This entry records a search for the pressure at which Hf2Ti2C3N (R3m) has a lattice parameter a of 3.1539 Å, to within 0.0020 Å. All runs use MACE-MPA-0 in MACE. Calculations could be carried out only at the following settings: 0, 3, 6 and 12 GPa.

The initial run at 0 GPa returned 3.1779 Å.

The present result is too high, and because pressure usually shortens the lattice parameters, the appropriate side of the range is clear. The next run, at 6 GPa, returned 3.1551 Å. The target is thus met within the tolerance, and the search concludes.